Problem: which of 11 crystals that contain oxygen has a minimum direct gap of 3.9 eV, within 0.2 eV? I calculate the minimum direct gap with PBE+D3 in CP2K, one candidate at a time. All structures were first relaxed with PBEsol, and I used them as they were. The mean atomic mass of each candidate is already known and listed below.

| candidate | structure | mean atomic mass (u) |
|---|---|---|
| SiO2 | I4/mmm | 20.0 |
| SnTeO4 | Cmmm | 51.7 |
| MgZnO2 | C2/m | 30.4 |
| MgZnO2 | Cm | 30.4 |
| Li2GeO3 | Cmc2_1 | 22.4 |
| Al2SiO5 | C2/c | 20.3 |
| SiCO4 | C222_1 | 17.3 |
| Si2N2O | Cmc2_1 | 20.0 |
| BaCaGa4O8 | Imm2 | 41.7 |
| Ca2Ga2HgO6 | R-3m | 46.9 |
| LaAlO3 | R-3c | 42.8 |

In earlier results for crystals that contain oxygen, the minimum direct gap is mostly smaller when the mean atomic mass is higher. This tells me which candidate to try. For SnTeO4, my first candidate, I obtain 1.8 eV. Since that falls short, I pick BaCaGa4O8, with the lower mean atomic mass of 41.7 u. Its result is 3.2 eV. The result is below the target. Next I try MgZnO2 (C2/m), whose mean atomic mass is lower (30.4 u), and obtain 2.4 eV. The value for MgZnO2 (C2/m) moved the wrong way. The mean atomic mass is clearly not the only thing that counts, and I continue. To bring the value up I need a lower mean atomic mass, so I calculate Al2SiO5 (20.3 u) and find 5.8 eV. The straight line through the last two results crosses the target at a mean atomic mass of about 25.9 u. I therefore calculate Li2GeO3 (22.4 u), which gives 3.9 eV. That matches the target of 3.9 eV within the tolerance, so I stop here.